This search concerns Mn3Ni2Si (Fd-3m). We want its volume per atom to come to 12.180 Å³, within 0.010 Å³, by choosing the biaxial strain in the (001) plane. Each setting is calculated with PBEsol in the unnamed code. The calculations can be done only at 0, +0.5, +1 and +1.5 %.

At 0 %, the first run gives 12.101 Å³. The last result was too low. The next step follows from the fact that stretching a crystal usually gives it more volume. We therefore try +0.5 %. The run gives 12.178 Å³. This value is close enough to the target. No further runs are needed.